Among 9 films that contain lithium, we look for one with an ionisation energy of 5.200 eV, to within 0.090 eV. Calculations use LDA in VASP 6.6.1, one candidate per run. These calculations start from structures that had already been relaxed with PBE. From earlier calculations, the band gap of each candidate is already known:

\begin{tabular}{lrrr}
\hline
candidate & crystal structure & film & band gap (eV) \\
\hline
LiBC(11-20) & P6\_3/mmc & 5.5 Å & 0.77 \\
Li2Nb2SeO5(10-11) & – & 9 Å, Se at the surface & 2.02 \\
LiTaO3(11-20) & R3c & 10.4 Å & 3.33 \\
LiLaTiO4(100) & P4/nmm & 9.4 Å & 2.16 \\
LiNbO3(10-11) & – & 9 Å, O at the surface & 3.55 \\
LiInTe2(110) & I-42d & 9.2 Å & 1.56 \\
LiGaSe2(11-20) & R3m & 4.1 Å & 2.45 \\
LiGeBO4(100) & I-4 & 6.8 Å & 3.28 \\
Li2Nb2SO5(10-11) & – & 9 Å, S at the surface & 2.37 \\
\hline
\end{tabular}

The choice is guided by earlier results for films that contain lithium, where a larger band gap mostly went along with a higher ionisation energy. Candidate one: LiGeBO4(100). Result: 7.470 eV. That result is too high, so a crystal with a smaller band gap comes next: LiInTe2(110), whose band gap is 1.56 eV. It gives 5.796 eV. From the last two results, a linear estimate places the target at a band gap of about 0.95 eV. Among the candidates left, LiBC(11-20) with 0.77 eV is nearest. It gives 4.445 eV. The search ends here without a match. Going by the results so far and the rule that guided the search, the crystal we want should have a band gap between 0.77 eV and 1.56 eV, but none of the untried candidates falls in that range. The closest result came from LiInTe2(110), at 5.796 eV.